Among 11 crystals of space group F-43m that contain molybdenum, one with a maximum zone-centre phonon frequency without LO shift of 237 cm⁻¹, within 8 cm⁻¹, is sought. The maximum zone-centre phonon frequency without LO shift is calculated for one candidate at a time at the PET-OMAD-S level with UPET. The following table lists the candidates together with their mean nearest-neighbour distance, taken from earlier calculations.

```
candidate	mean nearest-neighbour distance (Å)
TiV4Mo	2.598
NbVMo2	2.703
NbRuMo2	2.712
NbV4Mo	2.611
TiNbMo2	2.736
TaW2Mo	2.749
TiAlWMo	2.707
MoTeS	2.513
TaV4Mo	2.609
NbWMo2	2.744
TaRuWMo	2.717
```

Earlier results for crystals of space group F-43m that contain molybdenum show that a larger mean nearest-neighbour distance mostly goes with a lower maximum zone-centre phonon frequency without LO shift, and this trend is used to guide the choice of candidates. Calculation of the first candidate, TiAlWMo, gives 339 cm⁻¹. The result lies above the target, and the next candidate is therefore TaW2Mo, whose mean nearest-neighbour distance is larger at 2.749 Å. A value of 222 cm⁻¹ is obtained. From a straight line through the two most recent results, a mean nearest-neighbour distance of about 2.744 Å is expected to meet the target. NbWMo2 (2.744 Å) comes closest among those left and gives 236 cm⁻¹. With this value, the target of 237 cm⁻¹ is reached, and this crystal was taken as the answer after three runs.